This section asks which of 9 crystals of space group R3 reaches a Debye temperature of 389 K, to within 7 K. Candidates are calculated one by one with MACE-MPA-0 in MACE. The volume per atom of each candidate is known from earlier calculations. The following table lists these values.

| candidate | volume per atom (Å³) |
|---|---|
| Sc3BiO6 | 13.11 |
| LiTiSnSbO6 | 12.27 |
| PdPt3BiSb7 | 23.94 |
| ScInBi2O6 | 14.61 |
| AlInSn2O6 | 12.76 |
| VAl3O6 | 9.21 |
| GaFeBi2O6 | 12.85 |
| LaScRu2O6 | 12.37 |
| KLi3Nb4O12 | 12.04 |

Among crystals of space group R3, a larger volume per atom mostly goes with a lower Debye temperature, as earlier results show. The search uses this to choose the next candidate.

1. LaScRu2O6 is calculated first. The result is 328 K.
2. Since the result is too low, KLi3Nb4O12 is chosen next for its smaller volume per atom of 12.04 Å³. It yields 406 K.
3. The result is above the target. The next candidate, LiTiSnSbO6, has a larger volume per atom of 12.27 Å³ and gives 384 K.

This value is within the tolerance. The search thus ends after three runs with this crystal.